The goal here is to find the biaxial strain in the (010) plane at which Ag3PO4 (C2/c) has a mean nearest-neighbour distance of 1.8322 Å, within 0.0005 Å. We answer this with PET-OMat-S, using UPET. You may choose only among -2, -1, 0, +1 and +2 %, since no other settings can be run.

As a starting point, we take 0 %. The result is 1.8309 Å. At this point the value is too low. It is known that stretching a crystal usually moves its atoms apart, so the search moves to +1 %. The result there is 1.8322 Å. With this result close enough to 1.8322 Å, the search ends after two runs.